We screen 16 crystals of three elements for a minimum direct gap of 2.2 eV, within 0.2 eV, calculating one candidate after another with PBE0 in VASP 6.6.1. All structures had been relaxed with PBEsol before these calculations.

Each candidate's mean atomic mass is already available, as listed below.

```
candidate         structure  mean atomic mass (u)
AlAgO2             P6_3/mmc                  41.7
HgZnTe2              P6_3mc                 130.3
Al4As3P                  Pc                  45.5
HfSi2O6                C222                  36.7
VInO4                  C2/m                  38.3
Cd2As2O7               C2/m                  44.2
Ga3InAs4              P-43m                  78.0
ZrHf3O8               P-4m2                  62.9
KZnSb                 P-6m2                  75.4
Si3GeO8                C2/m                  23.7
AlPS4                   I-4                  31.0
Al2SbAs              Pmn2_1                  62.7
LuVO4                I4_1/a                  48.3
HfGeO3     cubic perovskite                  59.8
TiGeO3     cubic perovskite                  33.7
TaNbO5                   Pm                  50.6
```

Among crystals of three elements, a higher mean atomic mass has mostly gone with a smaller minimum direct gap in earlier results. The search uses this as a guide.

First, Al4As3P is calculated: 2.8 eV. The result is too high. Next is TaNbO5, whose mean atomic mass is higher (50.6 u), giving 4.5 eV. The result for TaNbO5 runs against the rule of thumb and away from the target, showing that more than the mean atomic mass counts. The search goes on. Since the value exceeds the target, Ga3InAs4 follows, with a higher mean atomic mass (78.0 u) and a result of 1.6 eV. By a straight line through the two latest results, the target lies near a mean atomic mass of 72.3 u. KZnSb, at 75.4 u, is nearest and gives 2.1 eV. The result meets the target of 2.2 eV within tolerance, and the search ends with this crystal after four runs.